Finding the biaxial strain in its plane that gives VS2 (single layer) the wanted film height

This section asks which biaxial strain in its plane gives VS2 (single layer) a film height of 2.879 Å, within 0.006 Å. Each run is a MACE-MPA-0 calculation in MACE 0.3.16. Runs can be carried out at -2.4, -1.2, 0, +1.2 and +2.4 % but not in between or beyond these settings.

The first run, at 0 %, gives 2.937 Å. The result lies above the target. To learn which way to go, we add a run at +2.4 %, which gives 2.877 Å. The result falls within the tolerance, which completes the search in two runs. An interpolation between the runs places the exact value of 2.879 Å at roughly +2.32 %.